Calculations with PBEsol in GPAW 26.7.0 are used to find out at which thickness of a film with (110) faces the minimum direct gap of PbTe (rock salt) equals 1.17 eV, to within 0.02 eV. The set of settings for which runs can be carried out is fixed to 4.6, 9.1, 13.7 and 18.2 Å.

The search starts at 18.2 Å, where the result is 0.68 eV. With the first run at the edge of the available settings already too low, the search can only continue in one direction. It proceeds to 13.7 Å, where the result is 0.74 eV. The direction was right, and the next run goes further along it, to 4.6 Å. The result there is 1.18 eV. With this result inside the tolerance, the workflow stops, having used three runs in total.